Crystals that contain silicon: search for a given band gap

The question was which of 8 crystals that contain silicon has a band gap of 4.6 eV, within 0.2 eV. We calculated the band gap for one candidate at a time with SCAN in VASP. The structures used here had been relaxed beforehand with r2SCAN.

The candidates and their already known mean atomic masses were as follows.

\begin{tabular}{lrr}
\hline
candidate & structure & mean atomic mass (u) \\
\hline
NbIr2MoSi2 & Pmn2\_1 & 105 \\
Si4Ge & I-4m2 & 37 \\
La3Si2 & P4/mbm & 95 \\
Si5Ge6Sn & Pm & 58 \\
Si3Sn & P2/m & 51 \\
TiSi2O6 & C222 & 22 \\
Si8SnC & R3m & 36 \\
ZrSiO4 & Pmma & 31 \\
\hline
\end{tabular}

For crystals that contain silicon, earlier results indicated that the band gap is mostly smaller where the mean atomic mass is higher. The choice was guided by this.

A first calculation for La3Si2 gave 0.0 eV. The value was below the target. We moved to a lower mean atomic mass and took TiSi2O6 (22 u), which gave 4.7 eV. This crystal met 4.6 eV, which ended the search after two runs.